# Finding a crystal with a wanted mean nearest-neighbour distance among crystals of space group I-4 that contain nitrogen

This part looks for a crystal among 12 crystals of space group I-4 that contain nitrogen whose mean nearest-neighbour distance is 1.9713 Å, with a tolerance of 0.0100 Å. Candidates are calculated one after the other with PET-MAD-S 1.6, using UPET 0.3.1.

The following table gives the mean atomic mass of all candidates, which is known beforehand.

```
candidate  mean atomic mass (u)
GeSn5N8                      56
AlGa4N5                      38
TlGe2AsN4                    60
ZrSi5N8                      25
Hf5GeN8                      77
HfGe5N8                      47
Zn2GaPN4                     36
Al4GaN5                      25
LiH2N                         6
TiSi5N8                      21
Mg2SiSnN4                    31
MgGeSn2N4                    49
```

The choice of candidates was guided by a trend seen in earlier results for crystals of space group I-4 that contain nitrogen: those with a higher mean atomic mass mostly have a larger mean nearest-neighbour distance.

For the first candidate, AlGa4N5, the calculated mean nearest-neighbour distance is 1.9177 Å.

Since the result is below the target, a crystal with a higher mean atomic mass is chosen next. This is HfGe5N8, whose mean atomic mass is 47 u, and it gives 1.8509 Å.

Against the rule of thumb, HfGe5N8 gives a value further from the target. So the mean atomic mass is only a rough guide, and more candidates are tried. Since the result is below the target, a crystal with a higher mean atomic mass is chosen next. This is TlGe2AsN4, whose mean atomic mass is 60 u, and it gives 2.0043 Å.

A straight line through the two latest results points to a mean atomic mass near 57 u. The remaining candidate closest to this is GeSn5N8 (56 u). The calculation yields 1.9748 Å.

With this value inside the tolerance, this crystal is the one that was looked for.